### Finding a crystal with a given band gap among crystals that contain aluminium

Which crystal has a band gap of 0.58 eV, within 0.10 eV? There are 13 crystals that contain aluminium to choose from. We calculate the band gap for one at a time, with PBE in Quantum ESPRESSO 7.5. Start with what is known. Earlier calculations give the following formation energies for the candidates.

| candidate | structure | formation energy (eV/atom) |
|---|---|---|
| YSc3Al2N6 | Cm | −1.4839 |
| Al3GaO6 | R3 | −2.6855 |
| AlGaPN | P-6m2 | 0.0607 |
| Al2O3 | R-3m | −2.3995 |
| ScAlN2 | Pmn2_1 | −1.5031 |
| Al12W | Im-3 | −0.0830 |
| AlGaSbP | Pm | −0.2613 |
| Al6Ga2SbP7 | Cm | −0.4908 |
| Al2In5Sb7 | R3m | −0.1189 |
| AlGa2Fe9 | I4/mmm | −0.1201 |
| TaNbAl2O8 | Immm | −2.7958 |
| Al5GaAs6 | Pmm2 | −0.4634 |
| Al2Ga2PN3 | P3m1 | −0.6346 |

What do earlier results tell us? For crystals that contain aluminium, the band gap is mostly smaller when the formation energy is higher. We pick candidates with this in mind.

We start with Al2Ga2PN3. The result is 0.00 eV.

The value falls short of the target. Next is ScAlN2, with a lower formation energy, namely −1.5031 eV/atom. The calculation gives 2.40 eV.

The result lies above the target. So we turn to YSc3Al2N6, which has a higher formation energy of −1.4839 eV/atom. Its value is 0.63 eV.

The search ends here, since this crystal is the one we looked for.